At which biaxial strain in the (010) plane does the volume per atom of AlNi (C2/m) reach 11.932 Å³, within 0.020 Å³? We answer this with LDA calculations in SIESTA. Runs are only possible at the settings -2, -1, 0, +1 and +2 %.

Starting at 0 %, the result is 11.798 Å³.

So far the result is too low. It is known that stretching a crystal usually gives it more volume, so +1 % is the next setting to try. It gives 11.926 Å³. This is within the tolerance, so the search ends.